At which strain along [1-100] under uniaxial stress does the mean nearest-neighbour distance of MoS2 (P6_3/mmc) reach 2.3931 Å, within 0.0010 Å? Calculations with rev-vdW-DF2 in VASP 6.6.1 answer this. Only the values -3, -2, -1 and 0 % can be sampled in the calculations.

We start at -3 %. The result is 2.3856 Å. The last value was too low. It is known that stretching a crystal usually moves its atoms apart. This points to -2 % as the next setting. The run gave 2.3933 Å. This is within the tolerance of the target. The search ends here.